The aim was to find which of 10 crystals of space group Cc had an effective electron mass of 0.34 mₑ, within 0.04 mₑ. The effective electron mass was calculated with r2SCAN in GPAW, one candidate at a time.

Earlier calculations had already given the band gap of every candidate. These values were as follows.

| candidate | band gap (eV) |
|---|---|
| CdAgAsS3 | 1.93 |
| ZnSiAsP | 1.43 |
| SiGeO4 | 5.40 |
| Si2Ge3Sn | 0.65 |
| Mg2GeSnO6 | 2.75 |
| Na3BSe2S | 2.62 |
| HfSnO4 | 4.48 |
| MgZnSiGeO6 | 3.86 |
| TiSiN2O | 2.83 |
| YNbCd2O6 | 3.09 |

For crystals of space group Cc, earlier results showed that the effective electron mass was mostly larger where the band gap was larger. The search made use of this. First, TiSiN2O was calculated, giving 5.90 mₑ. Since the value was above the target, the search moved to a smaller band gap with Si2Ge3Sn, at 0.65 eV, which gave 0.27 mₑ. This was too low, so a crystal with a larger band gap came next: ZnSiAsP, with 1.43 eV. It gave 0.35 mₑ. This crystal was the one sought, and no further candidates were examined.